Which pressure gives Al3In2As3P2 (R3m) the wanted maximum zone-centre phonon frequency without LO shift

This exercise finds the pressure giving Al3In2As3P2 (R3m) a maximum zone-centre phonon frequency without LO shift of 434.4 cm⁻¹, within 2.0 cm⁻¹. All runs are r2SCAN calculations in the unnamed code. The choice of settings is limited to 0, 2, 4 and 8 GPa.

The first run, at 4 GPa, gives 456.4 cm⁻¹. Too high, but a single point does not tell the direction. The second run, at 2 GPa, gives 445.5 cm⁻¹. Fitting a straight line to the last two results puts the target near 0.0 GPa. The run at 0 GPa, the nearest setting, gives 433.9 cm⁻¹. The value is close enough to the target, so the search ends after three runs.